Among 12 films with (010) faces, one with an ionisation energy of 6.24 eV within 0.06 eV is sought. Candidates are calculated one after the other with PBEsol using VASP. The mean nearest-neighbour distance of each candidate is known from earlier calculations and is listed in the following table.

```
candidate        crystal structure    film  mean nearest-neighbour distance (Å)
In6Sb2AsP3(010)                 Cm  19.5 Å                               2.5937
Al3As2P(010)                    Cc  17.9 Å                               2.3892
MgZn2CdO4(010)                  Cm   6.6 Å                               1.9374
TiO2(010)                     Pbca  13.8 Å                               1.8670
KCSN(010)                     Pbcm   9.9 Å                               1.7043
AlInCu2O4(010)                C2/m   6.1 Å                               1.8580
GaBSO2(010)                   Ima2  18.0 Å                               1.6594
In3Sb2As(010)                 Imm2   6.8 Å                               2.7188
Ga2In3AsP4(010)               Imm2   4.1 Å                               2.3956
K2PdO2(010)                   Immm  10.5 Å                               2.2255
LiLa2TaO6(010)              P2_1/c   5.8 Å                               1.9995
AlIn5As6(010)                   Cm  19.1 Å                               2.5603
```

As earlier results for films with (010) faces show, those with a larger mean nearest-neighbour distance mostly have a lower ionisation energy, and this relationship informs the order in which candidates are examined. For MgZn2CdO4(010), the first crystal considered, the ionisation energy comes out as 5.89 eV. To raise the result, a candidate with a smaller mean nearest-neighbour distance is selected, namely AlInCu2O4(010) (1.8580 Å). It yields 4.79 eV. With AlInCu2O4(010), the result diverged from the target in spite of the rule of thumb, which suggests that more than the mean nearest-neighbour distance is involved. Since the result falls short of the target, the next candidate is chosen with a smaller mean nearest-neighbour distance. This is GaBSO2(010), with a mean nearest-neighbour distance of 1.6594 Å, and its calculation yields 6.24 eV. This crystal is therefore the one that was sought, and the search ends after three runs.